We now ask which of 10 films with (010) faces has an electron affinity of 3.423 eV, within 0.050 eV, calculating the electron affinity for one candidate at a time with PBE in GPAW. The crystal structures used here had been relaxed beforehand with r2SCAN.

Before starting, we list the band gap of each candidate, which is known from earlier calculations.

```json
[
  {"candidate": "In3SbP2(010)", "crystal structure": "Imm2", "film": "12.9 Å", "band gap (eV)": 0.473},
  {"candidate": "SiGe3(010)", "crystal structure": "Imm2", "film": "6.5 Å, H-capped", "band gap (eV)": 0.886},
  {"candidate": "AlGaIn2P4(010)", "crystal structure": "Cm", "film": "8.1 Å", "band gap (eV)": 1.436},
  {"candidate": "GaAlSb2(010)", "crystal structure": "Pmc2_1", "film": "15.0 Å", "band gap (eV)": 0.702},
  {"candidate": "Ta2O5(010)", "crystal structure": "Cmmm", "film": "19.7 Å", "band gap (eV)": 0.800},
  {"candidate": "SiGeSnN4(010)", "crystal structure": "P2_1/m", "film": "6.3 Å", "band gap (eV)": 0.697},
  {"candidate": "MgCd2Te2Se(010)", "crystal structure": "Cm", "film": "4.5 Å", "band gap (eV)": 2.283},
  {"candidate": "GeSnTe2(010)", "crystal structure": "Cm", "film": "12.9 Å", "band gap (eV)": 0.657},
  {"candidate": "Al4GaAs5(010)", "crystal structure": "Cm", "film": "6.0 Å", "band gap (eV)": 0.386},
  {"candidate": "Ga3Sb2As(010)", "crystal structure": "Imm2", "film": "12.7 Å", "band gap (eV)": 0.365}
]
```

Within films with (010) faces, earlier results show that a smaller electron affinity is mostly found together with a larger band gap, and we let this guide the choice.

1. Beginning with In3SbP2(010), we find an electron affinity of 4.124 eV.
2. Since the result is too high, SiGe3(010) comes next. Its band gap of 0.886 eV is larger. The calculation gives 3.596 eV.
3. This is too high, so a crystal with a larger band gap is chosen next: AlGaIn2P4(010), with a band gap of 1.436 eV. It gives 3.906 eV.
4. The result for AlGaIn2P4(010) moved away from the target, against the rule of thumb, so the band gap is evidently not all that counts. We nevertheless continue the search. As the last result is too high, we pick MgCd2Te2Se(010), whose band gap of 2.283 eV is larger, and find 3.434 eV.

For MgCd2Te2Se(010) we obtain 3.434 eV, which meets the target of 3.423 eV, and we stop after four runs.